## Search among crystals that contain sulfur by minimum direct gap

Which of 12 crystals that contain sulfur has a minimum direct gap of 1.402 eV, within 0.040 eV? The minimum direct gap is calculated for one candidate at a time with rev-vdW-DF2 in VASP.

The table below lists the formation energy of each candidate, taken from earlier calculations.

```
candidate,structure,formation energy (eV/atom)
P2Te2S,R-3m,0.06
Sb2S3,C2/m,-0.35
WMo3Se2S6,Imm2,-0.92
Hf2SnS6,C2/m,-1.29
BiSbTe2S,Cm,-0.23
ZrPtSe2S2,Pm,-0.91
ZnPbS2,Cm,-0.57
Mg2SO4,P2/c,-1.67
Al8Se7S,Pm,-0.77
Ga4TeSeS2,Cm,-0.55
MgSnP2S6,C2,-0.64
WMoSe3S,P2_1/m,-0.71
```

In earlier results for crystals that contain sulfur, those with a higher formation energy were mostly the ones with a smaller minimum direct gap. This is used to pick the next candidate.

The first candidate is P2Te2S, with a minimum direct gap of 0.571 eV.

Too low. Moving to a lower formation energy, the next choice is Al8Se7S (−0.77 eV/atom), which yields 1.166 eV.

Linear estimate from the last two results: a formation energy of about −1.10 eV/atom. Nearest among those left is WMo3Se2S6 with −0.92 eV/atom. Its result is 1.135 eV.

With WMo3Se2S6, the result moved away from the target, so factors other than the formation energy play a part. The search goes on. The next candidate, Hf2SnS6, has a lower formation energy (−1.29 eV/atom), as the last result was too low. It gives 1.267 eV.

Next is Mg2SO4, with a formation energy of −1.67 eV/atom, closest among the remaining candidates to the estimate of −1.67 eV/atom from a straight line through the last two results. It gives 1.426 eV.

With this crystal found, the search is complete after five runs.